This search looked for a crystal among 11 point defects in crystals that contain strontium with a maximum gap near the Fermi level of 0.67 eV, within 0.08 eV. The maximum gap near the Fermi level was computed one candidate at a time, with PBEsol in the unnamed code.

Before the search, the distance to the site's neighbours of each candidate was collected from earlier calculations:

```
candidate     crystal structure                      defect  mean distance to neighbours (Å)
SrSiO3         cubic perovskite   H-doped, cell of 40 atoms                           1.9382
SrTi2PbO6                  Pmm2  Sn-doped, cell of 40 atoms                           2.0431
Sr2GeO4                    Ama2   Y-doped, cell of 28 atoms                           2.1976
Sr2Ca2BiSbO                I4mm  As-doped, cell of 35 atoms                           3.2577
SrMoO4                   I4_1/a  Ti-doped, cell of 24 atoms                           1.8236
SrGa2Te2Se2                Cccm  Cl-doped, cell of 28 atoms                           2.8270
SrCa4O5                    C2/m   P-doped, cell of 30 atoms                           2.6735
Sr2MgB2S6                  C2/m   N-doped, cell of 33 atoms                           1.3736
Sr2TiO4                  I4/mmm  Ta-doped, cell of 63 atoms                           1.9709
Ba3SrTa2O9               P6_3/m   N-doped, cell of 30 atoms                           2.1506
Sr2ZnCu2S2O2             I4/mmm                      10% Cl                           2.9831
```

Since earlier results for point defects in crystals that contain strontium mostly paired a larger distance to the site's neighbours with a smaller maximum gap near the Fermi level, this was used to decide which candidate to try. I started with Ti-doped SrMoO4, which gave 3.29 eV. The value was too high. The next candidate therefore had a larger distance to the site's neighbours: As-doped Sr2Ca2BiSbO, with 3.2577 Å, which gave 0.73 eV. This matched the target of 0.67 eV, and the search was stopped.